This search covers 11 crystals of space group Pm. We seek an effective hole mass of 1.58 mₑ within 0.05 mₑ. Each candidate is calculated in turn with mBJ in VASP. The crystal structures were relaxed with r2SCAN beforehand.

Earlier calculations give the band gap of each candidate:

| candidate | band gap (eV) |
|---|---|
| La2Lu2N3F3 | 2.6 |
| YSc4In3N8 | 1.9 |
| ScAl3N4 | 4.7 |
| ScIn3N4 | 1.7 |
| ScGa3N4 | 3.4 |
| MgZn2GaInO6 | 2.4 |
| Mg4ZnCdO6 | 4.3 |
| Al6Sb2As3P | 1.4 |
| Mg3Zn5O8 | 3.1 |
| MgZn2CdO4 | 2.5 |
| Sc3Al3B2N8 | 3.0 |

In earlier results for crystals of space group Pm, a larger effective hole mass mostly comes with a larger band gap. Candidates are chosen with this in mind.

The first candidate is ScIn3N4. Its effective hole mass comes out at 0.56 mₑ. Below the target, the search moves to a larger band gap and takes ScGa3N4 (3.4 eV). This gives 0.69 mₑ. Since this is too low, a crystal with a larger band gap is taken next: ScAl3N4, with a band gap of 4.7 eV, which gives 3.11 mₑ. A straight line gives about 3.9 eV for the band gap. Among the remaining crystals, Mg4ZnCdO6 (4.3 eV) is nearest. The result is 1.76 mₑ. The search ended without a match. The results so far and the search rule place the wanted band gap between 3.4 eV and 4.3 eV. No untried candidate falls in that range. The closest result was that of Mg4ZnCdO6, at 1.76 mₑ.